### Searching crystals of space group P4mm for a given band gap

Among 8 crystals of space group P4mm, one is sought whose band gap is 1.7 eV, within 0.1 eV. Each candidate is calculated in turn, using PBE in VASP 6.6.1.

For each candidate, the formation energy is already known from earlier calculations. The following table gives these values.

```
candidate   formation energy (eV/atom)
Ba2HfTiO6                       -3.236
Hf2HgN2                         -0.786
ZrTaZnPt                        -0.334
Al2CuRh                         -0.494
TiAlCoIr                        -0.731
KTaBi2O6                        -1.808
Na2Ca2SbAs                      -0.710
NaNbAl2O6                       -2.348
```

For crystals of space group P4mm, a higher formation energy mostly goes with a smaller band gap. The search uses this as a guide.

1. The search starts with ZrTaZnPt. It gives 0.0 eV.
2. This is too low. So the next candidate should have a lower formation energy. It is KTaBi2O6, with a formation energy of -1.808 eV/atom. It gives 1.7 eV.

That matches the target. No further crystal needs to be checked.